# Selecting from crystals that contain aluminium by effective electron mass

Goal: among 11 crystals that contain aluminium, a crystal with an effective electron mass of 0.172 mₑ (within 0.010 mₑ). Each candidate was run singly with RPBE in SIESTA. Before these runs, the structures had been relaxed using PBE. The table below records the minimum direct gap of the candidates, taken from earlier calculations.

```
candidate           minimum direct gap (eV)
Y2Al3BN6 (P3m1)                         1.8
ScAl2GaO6 (R3)                          4.3
Al2In5N7 (R-3m)                         0.7
LuAl2GaO6 (R3)                          3.9
Al2Ga2InSb5 (Cm)                        0.4
AlIn3O6 (R3)                            1.7
AlGaS3 (C2/m)                           1.4
Al3GaIn2N6 (P31m)                       1.6
SrZrAl2O6 (Imm2)                        3.5
Al3Ga2BN6 (P3m1)                        3.0
Al2In4As3P3 (P3m1)                      0.6
```

Guide for the choice: in earlier results for crystals that contain aluminium, those with a larger minimum direct gap mostly also had a larger effective electron mass.

A first calculation on Al2In5N7 gave an effective electron mass of 0.132 mₑ.

Below target, so the search went to AlGaS3, whose minimum direct gap of 1.4 eV is larger. Result: 0.173 mₑ.

That matched the target of 0.172 mₑ within the tolerance, and the search among crystals stopped here.